The target was a density of 7.660 g/cm³, within 0.100 g/cm³. The candidates were 9 crystals of space group Pm that contain selenium. I calculated one at a time, with r2SCAN+rVV10 in VASP.

Each candidate's mean atomic mass was already available:

```
candidate,mean atomic mass (u)
Sn2SeS3,69
Ge4Te2SeS,82
Ge2Sn2Te2SeS,94
WMo3Te4Se3S,104
GeSeS,61
Pb4Te2SeS,149
Sn4Te2SeS,105
GePb3Se4,126
WMo3Se3S5,72
```

Among crystals of space group Pm that contain selenium, a higher mean atomic mass mostly goes with a higher density. That guides the choice here. The first candidate was Ge4Te2SeS. Its density came out at 5.365 g/cm³. The result was below the target. So I went to a higher mean atomic mass and chose GePb3Se4 (126 u). That gave 7.001 g/cm³. A straight line through the last two results puts the target at a mean atomic mass of about 144 u. Of those left, Pb4Te2SeS comes nearest, at 149 u. It gave 7.943 g/cm³. I stopped the search after three runs. We were aiming at 7.660 g/cm³, and the crystal did not turn up. From the results and the search rule, its mean atomic mass should be between 126 u and 149 u. There is no untried candidate in that range. The nearest result was for Pb4Te2SeS, at 7.943 g/cm³.